For Li6MnCoN4 (I222), we look for the biaxial strain in the (001) plane at which the density equals 3.289 g/cm³ within a tolerance of 0.009 g/cm³. The answer is found by running PET-OMat-S calculations in UPET at several settings. Calculations in this data set can be run only at -1.5, -0.75, 0, +0.75 and +1.5 %, and no intermediate settings are available.

The first run, at 0 %, gives 3.241 g/cm³.

The value so far was too low, and since stretching a crystal usually lowers its density, the search moved to -0.75 %, which gave 3.286 g/cm³.

As this lies within the tolerance of the target, the search ended at this point.